The question is at which pressure the maximum zone-centre phonon frequency without LO shift of Mg (hcp) reaches 250.84 cm⁻¹, within 1.00 cm⁻¹. I answered it with PBEsol calculations in VASP. The settings available are 0, 0.5, 1 and 2 GPa. No other values can be run.

At 1 GPa the result is 262.99 cm⁻¹.

Too high, but a single run doesn't show the trend. A second run at 0.5 GPa gives 257.37 cm⁻¹.

From the last two results, a straight line hits the target at roughly -0.08 GPa. The nearest setting, 0 GPa, gives 251.51 cm⁻¹.

The result is within the tolerance around the target, which ends the search after three runs.